A target density among crystals that contain selenium

The question was which of 14 crystals that contain selenium reaches a density of 3.7 g/cm³ within 0.1 g/cm³, and we answered it by calculating one candidate at a time with PBEsol in VASP 6.6.1. Below, each candidate is shown with its known mean atomic mass.

```
candidate       structure  mean atomic mass (u)
Hg3SeS2             P-3m1                 124.1
Zn2HgSeS2            P3m1                  79.1
YAuSe2               P3m1                 111.0
Cd3Se2S             P-3m1                  87.9
BeCd5SeS5              Cm                  67.5
Na8Se3S             Pm-3m                  37.7
CaCu2SnSe4            I-4                  75.2
Zn3Cd5Te2Se2S4         Cm                  81.2
AlTlSeS               R3m                  85.6
LiLu4AlSe8          F-43m                  97.5
ZnCdSeS               R3m                  72.2
Ge2Sn2Te3Se            Cm                 105.6
LiIn2AgSe4            I-4                  82.5
Mg2GeSe2O2             Cm                  44.5
```

Earlier results for crystals that contain selenium show that those with a higher mean atomic mass mostly have a higher density, which guides the choice among these candidates. For YAuSe2, the first candidate, the density is 7.1 g/cm³. This is too high, so we turned to a crystal with a lower mean atomic mass: BeCd5SeS5, whose mean atomic mass is 67.5 u, gives 4.8 g/cm³. A straight line through the last two results puts the target at a mean atomic mass of about 46.7 u. Of the remaining candidates, Mg2GeSe2O2 (44.5 u) comes nearest, and it gives 3.7 g/cm³. With this the target of 3.7 g/cm³ is met within the tolerance, and this crystal is the answer.